Calculations with PBEsol, run in Quantum ESPRESSO 7.5, were used to find the thickness of a film with (110) faces that brings the band gap of CdS (zinc blende) to 1.62 eV, allowing a deviation of 0.03 eV. Calculations for this entry are available only at 4.2, 6.2, 8.3 and 10.4 Å.

The opening run is made at 10.4 Å and comes out at 1.51 eV. The opening run sat at the end of the available range and fell short of the target. Only one direction is left to try, so 6.2 Å follows, with a result of 1.72 eV. Since the target falls between the values found at 6.2 Å and at 10.4 Å, 8.3 Å is tried next. It gives 1.63 eV. The result lies within the allowed deviation from the target, so the search ends after three runs.